Adjustment of the strain along [100] under uniaxial stress to reach a chosen minimum direct gap for HfGeSn2O8 (Cmm2)

For HfGeSn2O8 (Cmm2), we look for the strain along [100] under uniaxial stress giving a minimum direct gap of 1.73 eV, accepting results within 0.02 eV. The calculations use PBEsol in SIESTA 5.4.2. The geometries used here were obtained from an earlier relaxation with LDA. The permitted settings are fixed at -3, -1.5, 0, +1.5 and +3 %, and no other values can be requested.

The search begins with a run at 0 %. The result is 1.84 eV. This is too high, and one run does not show which way to go, so a second run is made at +3 %. It gives 1.63 eV. The last two runs, joined by a straight line, point to about +1.6 %. Running at the nearest available setting, +1.5 %, gives 1.73 eV. That is within the tolerance of the target value, and no further runs are needed.